**Choosing among films that contain silicon by ionisation energy**

We search 12 films that contain silicon for an ionisation energy of 3.99 eV, with a tolerance of 0.07 eV, calculating one candidate at a time with PBEsol in VASP 6.6.1. Earlier calculations have already provided the band gap for all the candidates, which are listed here.

| candidate | crystal structure | film | band gap (eV) |
|---|---|---|---|
| SiGe5C2(11-20) | P3m1 | 3.6 Å | 0.4 |
| TiSiC2(11-20) | R3m | 6.3 Å | 0.8 |
| Li4SiGeO6(010) | Cm | 14.2 Å | 4.1 |
| SiGe3(10-10) | P6_3mc | 10.3 Å, H-capped | 0.7 |
| SiGe4Sn(11-20) | P3m1 | 6.1 Å, H-capped | 1.2 |
| LiInSi2O6(001) | C2/c | 7.6 Å | 1.6 |
| Si2GeC(100) | Pmn2_1 | 10.1 Å | 0.3 |
| Si3N4(0001) | – | 7 Å, N at the surface | 1.9 |
| AlSiP3(001) | Pnma | 12.1 Å | 0.4 |
| HfNiSi(110) | half-Heusler | 4.0 Å | 0.2 |
| Si3Ge(110) | Cmcm | 6.3 Å, H-capped | 1.3 |
| CdSiN2(11-20) | R3m | 6.3 Å | 0.7 |

Among films that contain silicon, a larger band gap has mostly gone with a higher ionisation energy in earlier results. This helps us decide which candidate to try.

First, CdSiN2(11-20) is calculated, giving an ionisation energy of 5.31 eV. To bring the value down, we pick a crystal with a smaller band gap: HfNiSi(110), at 0.2 eV. This gives 3.98 eV. The target of 3.99 eV is met within the tolerance, so this is the crystal we wanted.